Among 10 crystals that contain aluminium, the search looks for a refractive index of 2.378, within 0.009. Each candidate is calculated in turn with r2SCAN in the unnamed plane-wave code. The geometries come from an earlier relaxation with PBE. Earlier calculations give the following minimum direct gap for the candidates.

```
candidate	minimum direct gap (eV)
InAlN2 (Cm)	1.5
AlGa5N6 (P3m1)	2.4
ScAlIn2N4 (Cm)	1.5
Sc3AlGa2N6 (Cm)	2.9
ScAlN2 (P3m1)	3.3
GaAlN2 (P3m1)	2.9
AlGa2N3 (P6_3mc)	2.8
GaAlN2 (Cm)	3.2
YAlN2 (C2/m)	2.4
AlBN2 (P3m1)	5.0
```

Among crystals that contain aluminium, a larger minimum direct gap has mostly gone with a lower refractive index in earlier results, and the choice follows this. The first candidate is AlGa2N3. Its refractive index comes out at 2.251. Too low, so next is InAlN2, with its smaller minimum direct gap (1.5 eV). It comes out at 2.374. This is the crystal that was sought, and the search ends.